A chosen Young's modulus sought among crystals of the Cu3Au type

Among 14 crystals of the Cu3Au type, one with a Young's modulus of 157 GPa within 10 GPa is sought. MACE-MPA-0 calculations in MACE 0.3.16, one candidate at a time. Below are the volumes per atom of all candidates, as calculated earlier.

```
candidate  volume per atom (Å³)
La3In                     32.69
FeCu3                     12.22
Cd3Pd                     19.30
TaCo3                     12.19
TiZn3                     15.17
TiPd3                     15.13
MgGa3                     18.69
TaHg3                     20.23
Rh3Mo                     14.40
PdIr3                     14.51
LaIn3                     27.53
AgPt3                     15.89
CaIn3                     26.45
Li3Hg                     17.69
```

Previous results for crystals of the Cu3Au type mostly pair a larger volume per atom with a lower Young's modulus, and candidates are chosen accordingly.

1. Candidate 1 is Cd3Pd, with a Young's modulus of 63 GPa.
2. Since the result falls short, the next pick has a smaller volume per atom: TiPd3 at 15.13 Å³, yielding 248 GPa.
3. A straight line through the last two results gives a volume per atom of about 17.18 Å³. The nearest candidate left, Li3Hg with 17.69 Å³, gives 34 GPa.
4. Linear estimate for volume per atom: about 16.22 Å³. Next AgPt3, the nearest remaining at 15.89 Å³: 159 GPa.

Close enough to 157 GPa, so this is the crystal sought.